I searched for the pressure that gives TiWC (P3m1) a minimum optical phonon frequency of 195.0 cm⁻¹, accepting a deviation of 0.5 cm⁻¹. All runs used PBEsol with VASP. Please keep in mind that only 0, 2.5, 5 and 10 GPa can be computed. Intermediate settings are not accessible.

At 0 GPa, the calculation gives 185.9 cm⁻¹. An extreme setting was used first, and the value it produced is too low. The remaining options are all on one side, so the next run is at 2.5 GPa, with the result 188.4 cm⁻¹. A straight line through the last two runs reaches the target at about 9.1 GPa. The nearest available setting is 10 GPa, which gave 195.2 cm⁻¹. This agrees with 195.0 cm⁻¹ within the tolerance, so no further runs are needed.